At which biaxial strain in the (001) plane does the strain normal to the plane of Cr6InSi (Pm-3) come to 1.33 %, within 0.10 %? We answer this with PBEsol calculations in VASP 6.6.1. Runs are possible only at -2, -1, +1 and +2 %.

At +2 %, the first run gives −1.18 %.
So far the result is too low, and a crystal that is stretched in a plane usually gets thinner across it. The search therefore moves to −1 %, giving 0.64 %.
The last two runs, joined by a straight line, point to about −2.1 %. The nearest setting available is −2 %, which gives 1.30 %.
This is within tolerance of the target, so the search ends.